We look for the strain along [11-20] under uniaxial stress at which ZrHfN2 (P-3m1) has a transverse strain of -0.16 %, within 0.03 %, using MACE-MPA-0 calculations in MACE. Calculations are available only at the following settings: -1.5, -0.75, +0.75 and +1.5 %.

The first run, at -0.75 %, gives 0.17 %. The value so far is too high. Since a crystal that is stretched in one direction usually shrinks across it, the next run moves to +1.5 %, which gives -0.33 %. The last two runs, joined by a straight line, point to about +0.73 %. The run at +0.75 %, the nearest setting, gives -0.17 %. The search is complete, since the result now meets the target of -0.16 % within the tolerance. It used three runs.

Each run mentioned so far appears in the table below, listed in the order of calculation.

\begin{tabular}{lr}
\hline
strain (\%) & transverse strain (\%) \\
\hline
-0.75 & 0.17 \\
1.5 & -0.33 \\
0.75 & -0.17 \\
\hline
\end{tabular}